# The strain normal to the plane of SiGe2C (P-4m2) as a function of biaxial strain in the (001) plane

We seek the biaxial strain in the (001) plane that brings the strain normal to the plane of SiGe2C (P-4m2) to 0.65 %. The tolerance is 0.10 %. Calculations use revPBE+D3(BJ) in CP2K 2026.2. Calculations are available only at -2, -1, +1 and +2 %.

The search begins at +1 %, with a result of −0.63 %. The value so far is too low. Since a crystal that is stretched in a plane usually gets thinner across it, the next run uses −1 %. It gives 0.64 %. It matches the target of 0.65 % within the tolerance. No further runs are needed.